Here the search runs over 14 crystals of four elements. The aim is an effective hole mass of 0.63 mₑ, within 0.08 mₑ, and each candidate is calculated separately with PBE in Quantum ESPRESSO. A word on the structures: they were relaxed with LDA before the calculations reported here. The table below lists the band gap of each candidate, as known from earlier calculations.

| candidate | band gap (eV) |
|---|---|
| GaIn2BiO6 (R3) | 1.78 |
| BaZr2PbO6 (Amm2) | 3.55 |
| YScGaN3 (P3m1) | 0.77 |
| Rb2TeBr3Cl3 (Fmm2) | 1.85 |
| ZrHfNi2Sn2 (R3m) | 0.47 |
| LuGaIn2O6 (R3) | 2.43 |
| AlGaIn2O6 (R3) | 2.43 |
| CsKH2F4 (I422) | 6.73 |
| SrLi2GeS4 (I-42m) | 2.07 |
| InCdS2Cl (P2/m) | 0.79 |
| AlCdS2Cl (P2/m) | 1.43 |
| TaAlGe2O6 (Fm-3m) | 2.07 |
| Sc2AlInN4 (Pmmm) | 0.85 |
| BaSrZr2O6 (Amm2) | 3.38 |

Earlier results for crystals of four elements show that those with a larger band gap mostly have a larger effective hole mass. This guides the choice of the next candidate. Starting with LuGaIn2O6, we find an effective hole mass of 2.39 mₑ. The result lies above the target. We therefore turn to a crystal with a smaller band gap, namely ZrHfNi2Sn2 (0.47 eV), and obtain 0.60 mₑ. The result meets the target of 0.63 mₑ within the tolerance, and this crystal is the one sought.